We look for a crystal with an effective hole mass of 0.232 mₑ, within 0.020 mₑ. There are 12 crystals of space group Cm to choose from. Each candidate is calculated on its own, with r2SCAN in GPAW. We already know the band gap of every candidate from earlier calculations:

| candidate | band gap (eV) |
|---|---|
| MgZn7O8 | 1.5 |
| Cd4Te3Se | 0.9 |
| Al5AsP4 | 1.8 |
| Mg3ZnCd2Se3S3 | 2.2 |
| In5AsP4 | 0.8 |
| AlInB2N4 | 1.4 |
| Zn4SeS3 | 2.4 |
| Cd6TeSe5 | 0.8 |
| Al12Sb2AsP9 | 0.8 |
| AlGa2In3As6 | 0.5 |
| Al3In3AsP5 | 1.9 |
| Zn3CdTeSe2S | 1.3 |

We use a trend from earlier results. In crystals of space group Cm, a larger band gap usually comes with a larger effective hole mass.

For Al3In3AsP5, the first candidate, the effective hole mass is 0.337 mₑ. The result is too high, so we go to a smaller band gap. The next candidate is MgZn7O8 (band gap 1.5 eV). We get 0.687 mₑ. The rule of thumb fails for MgZn7O8. Its result moved away from the target. So the band gap alone does not decide it. We go on. To bring the value down I need a smaller band gap, so I calculate AlGa2In3As6 (0.5 eV) and find 0.098 mₑ. This falls short. We try In5AsP4, with a larger band gap of 0.8 eV. It gives 0.154 mₑ. A linear estimate from the last two results gives a band gap of about 1.2 eV. Among the crystals left, Zn3CdTeSe2S is nearest, at 1.3 eV. It gives 0.294 mₑ. A straight line through the last two results puts the target at a band gap of about 1.1 eV. Of the crystals left, Cd4Te3Se comes nearest, with 0.9 eV. It gives 0.240 mₑ. The search ends here, after six runs. This is the crystal we looked for.